Search over 13 crystals of space group C2. Target formation energy: -1.5414 eV/atom within 0.0900 eV/atom. Each candidate is a separate PBEsol calculation in GPAW.

Each candidate's mean atomic mass is known in advance:

| candidate | mean atomic mass (u) |
|---|---|
| V2AuSbO7 | 48.4 |
| HfSi2Ge2Sn3O16 | 41.3 |
| Nb4As3P | 78.4 |
| Y2TaNbO8 | 48.3 |
| Ta2Pb3O8 | 85.5 |
| In4B2Sb3As3 | 89.2 |
| GaAg2BSe2S2 | 64.8 |
| AuBiP2O7 | 52.7 |
| AuAsP2Se7 | 80.6 |
| Ta4As3P | 122.4 |
| In2AgAuSn6 | 124.7 |
| Rb2NaTi2AgO6 | 41.1 |
| Te8O | 115.2 |

Known trend for crystals of space group C2: mean atomic mass and formation energy mostly rise together. The choice of candidates follows this.

Starting candidate: V2AuSbO7, with -1.6930 eV/atom. Too low. So the next pick has a higher mean atomic mass. GaAg2BSe2S2, with 64.8 u, gives -0.3207 eV/atom. That is too high. Next comes a crystal with a lower mean atomic mass: AuBiP2O7, at 52.7 u. It gives -1.6029 eV/atom. This is the crystal that was looked for. The search ends here.